At what biaxial strain in the (001) plane does the density of Si3Ge (C2) reach 3.04 g/cm³, to within 0.01 g/cm³? We answer this with calculations using MACE-MPA-0 in MACE 0.3.16. Only the settings -4.5, -3, -1.5 and 0 % are open to calculation, and no values in between can be tried.

Our first calculation is made at 0 %. It gives 2.93 g/cm³.

So far the value is too low. Physics gives a clear hint here: stretching a crystal usually lowers its density. Following that hint, we move to -3 % and obtain 3.03 g/cm³.

This meets the tolerance, and no further runs are needed.